At which pressure does the mean nearest-neighbour distance of Zr2Hf2NbN5 (I4/mmm) come to 2.239 Å, within a tolerance of 0.001 Å? To answer this, a series of PBE calculations was run in VASP. Calculations are available only at 0, 2.5, 5 and 10 GPa, so the answer can be given only in terms of these settings.

A first calculation at 0 GPa gives a value of 2.245 Å. It is established that pressure usually brings the atoms closer together. As the value found up to this point is too high, the search continued at 5 GPa, where the calculation gave 2.233 Å. A straight line through the last two runs reaches the target at about 2.5 GPa. The nearest available setting is 2.5 GPa, which gives 2.239 Å. Since this agrees with the target of 2.239 Å within the tolerance, no further runs are needed.

The complete sequence of runs set out above is given in the table below, from the first calculation to the last.

```
pressure (GPa),mean nearest-neighbour distance (Å)
0,2.245
5,2.233
2.5,2.239
```